## Finding a crystal with a wanted shear modulus among crystals that contain niobium

We are looking for a crystal among 16 crystals that contain niobium whose shear modulus is 127.2 GPa, to within 5.0 GPa. Each candidate is calculated with PET-OMAD-S in UPET, one after the other. Below are the values of formation energy for all candidates, as obtained in earlier calculations.

| candidate | structure | formation energy (eV/atom) |
|---|---|---|
| Ti3NbN4 | Cmmm | −1.7690 |
| Nb3C2N | P6_322 | −0.8507 |
| Nb3Cu2TeS6 | Amm2 | −0.8613 |
| Nb3W | Fm-3m | −0.0101 |
| Ta5NbC6 | C2/m | −0.6816 |
| TaNbBi2 | Cm | 0.3631 |
| Ti3NbSi2Ge2 | Pmmm | −0.5113 |
| NbW2Mo2Si10 | Fmmm | −0.5302 |
| ZrNb7N8 | Pmmm | −1.2780 |
| HfNbSi4 | F222 | −0.6286 |
| Nb3V3GaGe | R3 | −0.2434 |
| YNb2V4Sn6 | C222 | −0.3048 |
| Nb3MoN4 | Pm-3m | −0.9480 |
| ZrNbN2 | C2/m | −1.6414 |
| NbWSi3Ge | Amm2 | −0.4156 |
| Ti2NbAl10W3 | P4mm | −0.2052 |

For crystals that contain niobium, previous results suggest that the formation energy and the shear modulus tend to move in opposite directions: a higher formation energy mostly means a lower shear modulus. The search makes use of this. The search begins with Ti3NbN4, with a shear modulus of 148.0 GPa. Too high. We therefore moved to a higher formation energy and took ZrNbN2, with −1.6414 eV/atom. It yields 140.8 GPa. Since the value is too high, we picked ZrNb7N8, which has a higher formation energy of −1.2780 eV/atom. The result is 152.1 GPa. Against the rule of thumb, ZrNb7N8 takes us further from the target. Clearly the formation energy is not the only factor. Since the value is too high, we picked Nb3MoN4, which has a higher formation energy of −0.9480 eV/atom. The result is 128.4 GPa. Nb3MoN4 meets the target with 128.4 GPa, after four runs.